# Using share of As replaced by N to adjust the transverse speed of sound of Ga3In2As5 (C2)

The question is this. At which share of As replaced by N does the transverse speed of sound of Ga3In2As5 (C2) reach 2.83 km/s, within 0.05 km/s? We answer it with calculations using PET-MAD-S 1.6 in UPET 0.3.1. The available settings are limited to 0, 40, 60, 80 and 100 %. Other settings cannot be computed.

Our first run is at 60 %. It yields 3.00 km/s. That is too high. One run does not show which way to go, so a second run follows at 80 %. It gives 3.28 km/s.

Drawing a straight line through the last two results, we expect the target near 48 %. We run at 40 %, the closest setting available, and obtain 2.82 km/s. This is within the tolerance of the target, so the search ends after three runs.